Our aim was to tune the strain along [1-100] under uniaxial stress until the band gap of Sc2Ge2Te5 (P-3m1) came within 0.03 eV of 0.64 eV. All runs were done in GPAW 26.7.0 with GLLB-SC. Before these calculations, the crystal structures had been relaxed with rev-vdW-DF2. The calculations could be done at -4.5, -3, -1.5 and 0 % only.

The first run, at -1.5 %, gives 1.00 eV.

Since this is too high and we do not yet know which way the value changes, we also ran -4.5 %, which gives 0.65 eV.

This is close enough to 0.64 eV, and we are done after two runs.